## Finding a set minimum direct gap among films that contain nitrogen

Task: among 13 films that contain nitrogen, find one with a minimum direct gap of 4.540 eV, within 0.100 eV. Method: r2SCAN. Program: VASP 6.6.1. One candidate per run.

The mean nearest-neighbour distance of every candidate is known from earlier calculations:

\begin{tabular}{lrrr}
\hline
candidate & crystal structure & film & mean nearest-neighbour distance (Å) \\
\hline
SiN2(001) & Pa-3 & 4.4 Å & 1.5921 \\
Sr3CrN3(0001) & P6\_3/m & 5.2 Å & 2.0884 \\
Li2CN2(100) & I4/mmm & 5.5 Å & 1.5330 \\
Si2N2O(110) & Cmc2\_1 & 14.2 Å & 1.6522 \\
NaCNO(11-20) & R3m & 5.2 Å & 1.4726 \\
InN(11-20) & wurtzite & 3.6 Å & 2.0563 \\
MgSiN2(11-20) & R-3m & 4.2 Å & 1.8827 \\
Al4PN3(11-20) & P3m1 & 8.2 Å & 1.9005 \\
AlBN2(010) & Cm & 6.7 Å & 1.5449 \\
ScInN2(010) & Pmc2\_1 & 6.1 Å & 2.0534 \\
TaNO(100) & P2\_1/c & 9.8 Å & 1.9820 \\
GaInAsN(11-20) & P3m1 & 5.6 Å & 2.0740 \\
KSeCN(010) & Pbcm & 13.4 Å & 1.7604 \\
\hline
\end{tabular}

Guide for the search: in earlier results for films that contain nitrogen, the minimum direct gap is mostly smaller where the mean nearest-neighbour distance is larger.

KSeCN(010) is calculated first. The minimum direct gap is 4.184 eV.

Below the target. Next candidate: Si2N2O(110), with a smaller mean nearest-neighbour distance of 1.6522 Å. Result: 4.490 eV.

This crystal meets the target. The search is complete.